Among 14 crystals of space group Cc, one with a band gap of 2.17 eV, within 0.20 eV, is sought. The band gap is obtained with HSE06 in VASP, one candidate per run. For each candidate, the mean nearest-neighbour distance from earlier calculations is given below.

| candidate | mean nearest-neighbour distance (Å) |
|---|---|
| Li2SnTe3 | 2.7318 |
| CdAg2SnTe3S | 2.6193 |
| Zn2P3C2N | 1.6415 |
| InCuTeS | 2.4524 |
| InCdAgSe3 | 2.6010 |
| Ga2TeSeS | 2.3885 |
| GaInS3 | 2.2870 |
| MgAg2SnTe3S | 2.6037 |
| HfGeN2O | 1.8180 |
| Ga2Te2Se | 2.4756 |
| PNO | 1.5630 |
| AlGaTeSeS | 2.3769 |
| InAgTeSe | 2.6772 |
| SiGeN2O | 1.6880 |

The candidates are crystals of space group Cc. For such crystals of space group Cc, earlier results link a larger mean nearest-neighbour distance with a smaller band gap in most cases. The choice relies on this link. The first candidate is InAgTeSe, with a band gap of 0.96 eV. Since the value is below the target, a crystal with a smaller mean nearest-neighbour distance is chosen next. This is Ga2TeSeS (2.3885 Å), which gives 2.80 eV. On a linear estimate, the target corresponds to a mean nearest-neighbour distance of about 2.4873 Å. Among the candidates not yet tried, Ga2Te2Se is closest with 2.4756 Å. Its result is 2.07 eV. This crystal meets the target, which ends the search.